## Searching crystals that contain oxygen for a target transverse speed of sound

This section describes a search over 14 crystals that contain oxygen. The target is a transverse speed of sound of 2.90 km/s, with a tolerance of 0.08 km/s, and each transverse speed of sound is computed with SevenNet-0 in SevenNet 0.13.0, one candidate at a time. The table below gives the volume per atom for each candidate, taken from earlier calculations.

| candidate | volume per atom (Å³) |
|---|---|
| Mg2ZnCdO4 (R-3m) | 10.8 |
| Sr3ZrOsO7 (I4mm) | 14.7 |
| Zn2AlIn3O8 (R-3m) | 12.4 |
| Ti4TeO3 (P-6m2) | 12.5 |
| AlInO3 (cubic perovskite) | 10.3 |
| HfGeSn2O8 (Cm) | 13.4 |
| MgZnSi4O10 (Amm2) | 9.8 |
| Y2TaAs3O (Immm) | 21.7 |
| Li8H6BrClO6 (Pm) | 12.0 |
| BaSrHfTiO6 (F-43m) | 13.6 |
| SiGeSn2O8 (Cmm2) | 10.7 |
| NaLi3H8Cl4O4 (C2/m) | 12.3 |
| HfTaRu2O8 (C2/m) | 11.7 |
| RbKSn2O3 (R-3m) | 23.4 |

In crystals that contain oxygen, as earlier results show, the transverse speed of sound mostly decreases as the volume per atom becomes larger. This served as our guide in the search.

The first candidate is NaLi3H8Cl4O4, and its transverse speed of sound comes out as 2.49 km/s. Too low, so we move to a smaller volume per atom. The candidate AlInO3 has 10.3 Å³ and gives 3.34 km/s. A straight-line estimate through the latest two results gives a volume per atom of about 11.3 Å³. Of the candidates not yet calculated, HfTaRu2O8 lies nearest, at 11.7 Å³, and yields 2.85 km/s. The search stops at HfTaRu2O8, whose result of 2.85 km/s meets the target. It took three runs in all.